Calculations with PBEsol in GPAW 26.7.0 were used to determine the biaxial strain in the (0001) plane at which MnGeO3 (R-3) attains a minimum direct gap of 1.14 eV, within 0.01 eV. Within this study, runs can be made at -1.5, -1, -0.5 and 0 % and at no other setting.

We started at 0 %, which gives 1.04 eV. -0.5 % was tried next, because the first run, made at the end of the range of settings, gave a value that was too low and left candidates on one side only. It gave 1.09 eV. The linear estimate from the last two runs is about -1.00 %. Choosing the nearest setting, -1 %, gives 1.14 eV. No further settings were tried, as this value falls within the tolerance. The search thus required three runs.